Matching a required Young's modulus within crystals of space group Cm that contain nitrogen

The target is a Young's modulus of 111.57 GPa, with a tolerance of 9.00 GPa, among 14 crystals of space group Cm that contain nitrogen. Each candidate is calculated separately with PET-OMat-S in UPET. For each candidate, the formation energy from earlier calculations is as follows.

```
candidate	formation energy (eV/atom)
YAl2GaN4	-1.072
GaIn2As2N	-0.126
Nb3VC2N2	-0.651
In6PN5	0.062
In4SbPN2	0.194
YScAl4N6	-1.496
Al2Ga3InN6	-0.703
AlB3AsN3	-0.523
Al2In6SbN7	-0.071
ScAl2GaIn2N6	-0.780
Ti2VCr2N5	-1.099
YSc2InN4	-1.326
Al3In3P2N4	-0.402
Y3Sc4N7	-1.833
```

For crystals of space group Cm that contain nitrogen, earlier results link a higher formation energy to a lower Young's modulus in most cases. This is used to pick the next candidate. First up is Al2In6SbN7. Its Young's modulus comes out at 95.98 GPa. Too low. The next candidate is GaIn2As2N, whose formation energy is lower at -0.126 eV/atom, and it gives 86.29 GPa. GaIn2As2N broke the rule of thumb and moved the result away from the target, so more than the formation energy is involved. The search continues. To bring the value up, the next candidate has a lower formation energy: Al3In3P2N4 (-0.402 eV/atom). The result is 110.68 GPa. With this result inside the tolerance, the search is complete after three runs.